For Ga3AlN4 (P-43m), the strain along [111] under uniaxial stress is sought at which the mean nearest-neighbour distance equals 1.9093 Å to within 0.0005 Å. Each run uses SevenNet-0+D3(BJ) in SevenNet 0.13.0. The available settings are limited to -1, -0.5, 0, +0.5 and +1 %.

The first run, at +0.5 %, gives 1.9173 Å. So far the value is too high. The next setting, -0.5 %, is chosen on the side indicated by the fact that stretching a crystal usually moves its atoms apart, and it gives 1.9125 Å. A straight line through the last two runs reaches the target at about -1.17 %. The nearest available setting is -1 %, which gives 1.9091 Å. This meets the target of 1.9093 Å within the tolerance, and no further runs are needed.